## Crystals that contain gallium screened by band gap

The aim is to find, among 10 crystals that contain gallium, one with a band gap of 2.278 eV, within 0.100 eV. Candidates are calculated one after another with PBE0@PBE in GPAW. The crystal structures were relaxed beforehand with LDA. The mean atomic mass is already known for every candidate:

| candidate | structure | mean atomic mass (u) |
|---|---|---|
| Ga7InN8 | P3m1 | 44.7 |
| Ga3AlAs4 | Cc | 67.0 |
| Ga3AlAs4 | Pm | 67.0 |
| AlGaO3 | C2/m | 28.9 |
| Lu2GaBiO6 | P-6m2 | 72.5 |
| Ga2InN3 | P3m1 | 49.4 |
| ZnAlGaO4 | R3m | 32.3 |
| Al2GaInP4 | Pm | 45.3 |
| GaP | wurtzite | 50.3 |
| ZnGa2SiO6 | I4/m | 32.9 |

Earlier results for crystals that contain gallium show that those with a higher mean atomic mass mostly have a smaller band gap. This guides the choice of the next candidate. The first candidate is Al2GaInP4. Its band gap comes out as 2.726 eV. The value lies above the target, so the next candidate needs a higher mean atomic mass. GaP, with 50.3 u, gives 2.863 eV. The rule of thumb fails for GaP, whose result moved away from the target. The mean atomic mass is only part of the picture. The search goes on. Since the value is too high, Ga3AlAs4 (Cc) is chosen next for its higher mean atomic mass, 67.0 u. It gives 2.254 eV. That matches the target of 2.278 eV, so this is the crystal sought. The search stops here.